Which of 10 crystals that contain mercury has a maximum zone-centre phonon frequency without LO shift of 170 cm⁻¹, to within 6 cm⁻¹? We calculate the maximum zone-centre phonon frequency without LO shift one candidate at a time with PBEsol in the unnamed plane-wave code. We already know the mean atomic mass of all candidates. It is listed here.

| candidate | structure | mean atomic mass (u) |
|---|---|---|
| MgHg4Se5 | I-4m2 | 122.2 |
| Zn2CdHg2Te5 | Imm2 | 128.2 |
| Cu2HgGeTeSeS2 | Cm | 83.9 |
| ZnCdHgSe3 | Imm2 | 102.5 |
| Cd2Hg2Te3Se | P3m1 | 136.0 |
| Cd3HgTe4 | P3m1 | 131.0 |
| Ga2HgSe2 | C2/m | 99.6 |
| Zn3HgTe4 | P6_3mc | 113.4 |
| Mg3Zn2Hg3Se8 | Cmm2 | 89.8 |
| Zn2HgTe3 | I2_12_12_1 | 119.0 |

In earlier results for crystals that contain mercury, a higher mean atomic mass usually came with a lower maximum zone-centre phonon frequency without LO shift. The search makes use of this.

First we calculate Cu2HgGeTeSeS2 and obtain 318 cm⁻¹.

Too high, so we pick a higher mean atomic mass. For MgHg4Se5, with 122.2 u, we get 280 cm⁻¹.

The result is above the target. Next is Cd2Hg2Te3Se, with a higher mean atomic mass of 136.0 u, which gives 166 cm⁻¹.

This is the crystal we were after, which ends the search after three runs.